Our aim was to identify, among 14 crystals of space group C2/m, a crystal with a band gap of 1.849 eV to within 0.200 eV. Each candidate's band gap was calculated in turn with HSE06 in VASP. Before these calculations, the crystal structures had been relaxed with PBEsol.

The following table lists the candidates together with their mean atomic mass, known in advance.

```
candidate,mean atomic mass (u)
Sc2InN3,41
Ta2O5,63
Si3SnO8,28
Li2CrCoO4,24
AlIn3Cu4O8,47
Na2CaZrO4,30
Sr2NiTeO6,46
WMoO5,51
As4Te3,97
Ba3V4Pb3S16,67
Ti4Pb2O9F2,46
MgCd2C3N6,31
Sc2O3,28
Li3Al2GaO6,20
```

The selection was guided by the trend seen earlier for crystals of space group C2/m, in which a higher mean atomic mass mostly comes with a smaller band gap. Our starting point was Sc2O3, for which the calculation gave 5.579 eV. With the value above the target, we moved to Ba3V4Pb3S16, whose mean atomic mass of 67 u is higher, and found 1.675 eV. The search therefore stopped with this crystal as the one being looked for.